### Searching crystals that contain fluorine for a target minimum direct gap

Which of 9 crystals that contain fluorine has a minimum direct gap of 6.41 eV, within 0.20 eV? We calculate the minimum direct gap one candidate at a time with HSE06@PBE in GPAW. Before these calculations, all structures had been relaxed with LDA.

Below, each candidate is listed with its mean atomic mass, which we already know.

```
candidate	structure	mean atomic mass (u)
MgF2	Pa-3	20.8
BaCdSbF	P4/nmm	97.6
CsBiF6	R-3	57.0
Cd2HgF6	Immm	59.9
PbF2	fluorite	81.7
CaHfO2F2	R3m	48.1
CsGaF4	I-4m2	46.4
CsTlF3	Fm-3m	78.9
MgZnF4	Cmmm	27.6
```

For crystals that contain fluorine, earlier results suggest a simple guide: a higher mean atomic mass usually comes with a smaller minimum direct gap.

1. For CsTlF3, the first candidate, we obtain 3.33 eV.
2. We need to go up, so we try a lower mean atomic mass: CaHfO2F2 at 48.1 u, which gives 7.68 eV.
3. A linear estimate from the last two results points to a mean atomic mass near 57.1 u. Among those left, CsBiF6 is closest with 57.0 u, and its result is 5.33 eV.

After three runs, the search ends without a match. Judging by the results so far and the rule that guided the search, the crystal we want should have a mean atomic mass between 48.1 u and 57.0 u, but none of the untried candidates falls in that range. The closest result came from CsBiF6, at 5.33 eV.